Finding the pressure that gives AlCo (CsCl type) a wanted transverse speed of sound

Here we search for the pressure that gives AlCo (CsCl type) a transverse speed of sound of 4.53 km/s, within 0.01 km/s, using PBEsol in VASP. Only the settings 0, 3, 6, 9 and 12 GPa are available for runs.

At 0 GPa, the first result is 4.33 km/s.

The first result, taken at an end of the range, was too low. That leaves settings on one side only, so we go on with 3 GPa, which yields 4.40 km/s.

A linear estimate from the last two runs points to about 8.6 GPa, so we run at 9 GPa, the closest setting, and get 4.53 km/s.

The result is within the tolerance, so no more runs are needed. The search took three runs.